The task is to pick from 13 crystals that contain sodium the one whose band gap comes within 0.2 eV of 1.9 eV. Calculations with mBEEF in VASP are run for one candidate at a time. From earlier calculations we have the formation energy for each candidate. These values are shown below.

| candidate | formation energy (eV/atom) |
|---|---|
| BaNa2SiTe4 (I-42m) | −1.0221 |
| Na2BH4ClO4 (P4/nmm) | −1.7394 |
| BaNa2SiS4 (I-42m) | −1.5341 |
| NaLiIr2O6 (R3) | −1.1336 |
| NaLi2Sb (Heusler) | −0.6556 |
| Na5Li3 (Im-3m) | 0.0419 |
| KNaNb2O6 (R3m) | −2.7706 |
| NaLi2As (Heusler) | −0.7090 |
| NaLi2P (Heusler) | −0.6846 |
| BaNa2SiSe4 (I-42m) | −1.3380 |
| Na2InH4ClO4 (P4/nmm) | −1.4849 |
| NaGaSnS4 (I-4) | −0.8166 |
| Na4InBH8Cl2O8 (P-4m2) | −1.6114 |

Earlier results for crystals that contain sodium show that formation energy and band gap mostly move in opposite directions, so that a higher formation energy tends to go with a smaller value of band gap. We use this to guide the choice among the candidates. First we calculate KNaNb2O6 and obtain a band gap of 3.3 eV. We are above the target and therefore move to a higher formation energy. For Na2BH4ClO4, at −1.7394 eV/atom, we find 5.9 eV. Contrary to our rule of thumb, Na2BH4ClO4 takes us further from the target. Clearly the formation energy does not decide everything, and the search goes on. Since the result is too high, we choose Na5Li3, whose formation energy of 0.0419 eV/atom is higher. The calculation gives 0.0 eV. If the last two results are joined by a straight line, the target falls at a formation energy of about −0.5317 eV/atom. The remaining candidate closest to this is NaLi2Sb, with −0.6556 eV/atom, and we find 1.2 eV. From a linear estimate through the last two results, the target should lie at a formation energy near −1.0625 eV/atom. Of the candidates still open, BaNa2SiTe4 at −1.0221 eV/atom is nearest. It gives 1.8 eV. The result meets the condition, so this is the crystal sought, found after five runs.